Here is a search problem. For AlInP2 (P-4m2), at which share of P replaced by Ge does the distance to the site's neighbours come to 2.4791 Å within 0.0050 Å? The runs use PBE in VASP 6.6.1. For this exercise, a calculation can be done at 0, 6.25, 12.5 and 25 %, but not in between or beyond these values.

As a starting point we take 25 %, which gives 2.5851 Å.

We began at one end of the range and got a value above the target. The search can only continue in one direction now. Trying 6.25 % gives 2.5390 Å.

The last step went the right way but not far enough, so we go further to 0 %. This gives 2.4802 Å.

That is within the tolerance of the target, so no further runs are needed.

The table below lists every run described above, in the order in which it was made.

| share replaced (%) | mean distance to neighbours (Å) |
|---|---|
| 25 | 2.5851 |
| 6.25 | 2.5390 |
| 0 | 2.4802 |